The question here is at which biaxial strain in the (100) plane the density of GeSiC2 (P-4m2) reaches 4.45 g/cm³, within 0.02 g/cm³. Calculations with PBE in VASP are used to answer it. Calculations are available only at the following settings: -2, -1, 0, +1 and +2 %.

At 0 %, the first run gives 4.53 g/cm³.

With the result too high, we can rely on a simple physical fact: stretching a crystal usually lowers its density. The setting that this suggests next is +2 %, and it gives 4.38 g/cm³.

Following a straight line through the previous two results leads to about +1.1 %, so the next run is at +1 %. It gives 4.46 g/cm³.

This is close enough to 4.45 g/cm³ to end the search, which took three runs in total.